Which of 10 crystals of space group I-43d reaches a mean nearest-neighbour distance of 2.7606 Å, within 0.0300 Å? To answer this, I computed the mean nearest-neighbour distance of one candidate at a time with r2SCAN in VASP.

The following table lists the mean atomic mass, already known for every candidate.

```
candidate  mean atomic mass (u)
Ba4Sb3                   130.66
Hf3As4                   119.31
Zr3P4                     56.80
Y3Au3Sb4                 134.47
Hf3P4                     94.20
La2C3                     62.77
Ga                        69.72
Ba4As3                   110.58
La4Rh3                   123.48
La3Pd3As4                103.57
```

Within crystals of space group I-43d, earlier calculations show that the mean nearest-neighbour distance mostly rises together with the mean atomic mass, such that a higher mean atomic mass means a larger mean nearest-neighbour distance. The search followed this trend.

I started the search with Ba4Sb3, whose mean nearest-neighbour distance came out as 3.5238 Å. This is too high, so I turned to a crystal with a lower mean atomic mass: Hf3P4, whose mean atomic mass is 94.20 u. It gave 2.6571 Å. Drawing a straight line through the two most recent points, I expect the target at a mean atomic mass of roughly 98.55 u. I therefore calculated La3Pd3As4, whose mean atomic mass of 103.57 u is the closest left, and obtained 2.7595 Å. This crystal is therefore the one I was looking for.